Goal: a maximum zone-centre phonon frequency without LO shift of 337.84 cm⁻¹, within 20.00 cm⁻¹, among 14 crystals that contain indium. Method: PET-MAD-S 1.6 in UPET, applied to one candidate after another. We already know the mean atomic mass of every candidate. It is listed below:

```
candidate            mean atomic mass (u)
Y2GaInN4 (I-4m2)                    52.30
Al2Ga2InN5 (Imm2)                   37.83
InCuSe2 (Pmn2_1)                    84.08
CaLiInF6 (P-31c)                    30.65
AlIn5As4P2 (Pm)                     80.23
Ga4InBi3P2 (R3m)                   108.26
Be2InCuS4 (I-42m)                   40.58
InBN2 (R-3m)                        38.41
GaIn6Sb7 (R3m)                     115.07
In4AsP3 (P3m1)                      78.39
Ga4InSb3As2 (R3m)                   90.88
Ga3In2SbAs4 (R3m)                   86.03
La3Sc3In2C2 (P-4m2)                 80.53
AlIn4SbN6 (P3m1)                    57.67
```

The trend holds within crystals that contain indium. Earlier results link a higher mean atomic mass to a lower maximum zone-centre phonon frequency without LO shift in most cases. So the mean atomic mass guides the choice.

First candidate: AlIn4SbN6, with a maximum zone-centre phonon frequency without LO shift of 747.79 cm⁻¹. We are above the target. We pick a crystal with a higher mean atomic mass. That is GaIn6Sb7, with 115.07 u, and it gives 204.86 cm⁻¹. Drawing a straight line through the last two results gives about 101.01 u for the mean atomic mass. Of those left, Ga4InBi3P2 (108.26 u) is nearest: 339.61 cm⁻¹. This is the crystal we wanted. No further candidates are needed.